LiCuS (half-Heusler): pressure required for a target mean nearest-neighbour distance

The task is to find the pressure that brings the mean nearest-neighbour distance of LiCuS (half-Heusler) to 2.386 Å, within 0.005 Å, with PBEsol+U calculations in the unnamed code. Runs could be performed at 0, 4, 8 and 12 GPa and at no other settings.

Starting at 4 GPa, the result is 2.350 Å. Since pressure usually brings the atoms closer together and the present value is too low, 0 GPa is the natural next setting. It yields 2.389 Å.

This falls within the tolerance, which concludes the search. Interpolation between the runs puts exactly 2.386 Å at about 0.31 GPa.